# Selection of a crystal by effective hole mass from crystals of four elements

The question is which of 12 crystals of four elements has an effective hole mass of 0.35 mₑ, within 0.08 mₑ. The effective hole mass is calculated with PBE in FLEUR, one candidate at a time. All calculations start from geometries that had been relaxed with PBEsol. Earlier calculations give the minimum direct gap for each candidate, as shown below.

| candidate | structure | minimum direct gap (eV) |
|---|---|---|
| NaSbTeSe | P3m1 | 0.4 |
| Li2TaNbO6 | P4/mmm | 2.1 |
| AlGa2SbAs2 | I-4m2 | 0.3 |
| ZrSn2PbO6 | Fm-3m | 1.8 |
| Li2SbPO6 | R-3 | 2.4 |
| ZrSi4GeN8 | F-43m | 3.2 |
| LuYAl2O6 | P4/mmm | 3.7 |
| CaLaAlO4 | I4mm | 3.5 |
| CsSnBrCl2 | P4/mmm | 0.3 |
| CaMg2BiP | P3m1 | 0.7 |
| SrLaGaO4 | I4mm | 3.6 |
| TiGe2SnO6 | P4/mmm | 2.0 |

Earlier results for crystals of four elements show that those with a larger minimum direct gap mostly have a larger effective hole mass, and this trend guided the choice. For AlGa2SbAs2, the first crystal calculated, the effective hole mass is 0.08 mₑ. As the value is below the target, CaMg2BiP is chosen next for its larger minimum direct gap of 0.7 eV, and it gives 0.21 mₑ. The value being too low, the search turns to ZrSn2PbO6, which has a larger minimum direct gap (1.8 eV). Its calculated value is 0.47 mₑ. The search ended without a match. Taken together, the results and the rule that guided the search place the sought crystal at a minimum direct gap between 0.7 eV and 1.8 eV, yet none of the remaining candidates falls within that interval. The closest value obtained was that of ZrSn2PbO6, at 0.47 mₑ.